**Finding the biaxial strain in the (0001) plane that gives Pt3Te2Se4 (P-3m1) a chosen mean nearest-neighbour distance**

Target: a mean nearest-neighbour distance of 2.5896 Å for Pt3Te2Se4 (P-3m1), within 0.0010 Å, reached by adjusting the biaxial strain in the (0001) plane. Method: PBE+D3(BJ), in VASP. Within this protocol, a run can be made at each of -0.75, 0, +0.75 and +1.5 %, and at no setting outside this list.

The first run, at 0 %, gives 2.5821 Å. The value so far is too low. Since stretching a crystal usually moves its atoms apart, the next run moves to +0.75 %, which gives 2.5891 Å. The deviation from the target is now within the tolerance. The search therefore ends after two runs.